Among 12 crystals that contain lanthanum, a crystal with a mean nearest-neighbour distance of 2.103 Å (tolerance 0.040 Å) is sought. Candidates are calculated one after the other with r2SCAN using GPAW 26.7.0.

Known values of the mean atomic mass are given for all candidates in the following table.

| candidate | mean atomic mass (u) |
|---|---|
| LaRh2As2 (P4/nmm) | 98.91 |
| BaLaCuBO5 (P4bm) | 47.84 |
| LaGa2Pt3 (P6/mmm) | 143.93 |
| LaAl3Pd2 (P6/mmm) | 72.12 |
| LaIr3 (R-3m) | 178.89 |
| LaBr3 (P6_3/m) | 94.66 |
| La2Ti2O7 (Fd-3m) | 44.14 |
| LaCuO3 (cubic perovskite) | 50.09 |
| LaRhGe3 (I4mm) | 91.94 |
| LaNbS4 (C2/c) | 60.01 |
| LaCl3 (Fm-3m) | 61.31 |
| LaCrTeO6 (P-31c) | 46.06 |

For crystals that contain lanthanum, a larger mean nearest-neighbour distance has mostly been found together with a higher mean atomic mass in earlier results, and candidates are chosen on this basis.

1. For LaCrTeO6, the first candidate, a mean nearest-neighbour distance of 1.986 Å is calculated.
2. The value falls short of the target. Next, LaNbS4 is chosen for its higher mean atomic mass (60.01 u), and 2.455 Å is obtained.
3. By a straight line through the last two points, the target lies near a mean atomic mass of 49.54 u. LaCuO3, with 50.09 u, comes closest and gives 2.085 Å.

The search is ended here, since this crystal is the one sought. It was found after three runs.